At what biaxial strain in the (010) plane does the strain normal to the plane of MgPb2TeSe2 (Imm2) reach 0.16 %, to within 0.03 %? We answer this with calculations using PBEsol in VASP. The runs are restricted to -1.5, -0.75, +0.75 and +1.5 %, and no other settings can be used.

We start at -1.5 %, which gives 0.35 %. The current value is too high, and a crystal that is stretched in a plane usually gets thinner across it. This points towards -0.75 %, where the result is 0.17 %. This meets the target: at -0.75 %, the result is 0.17 %. The search took two runs.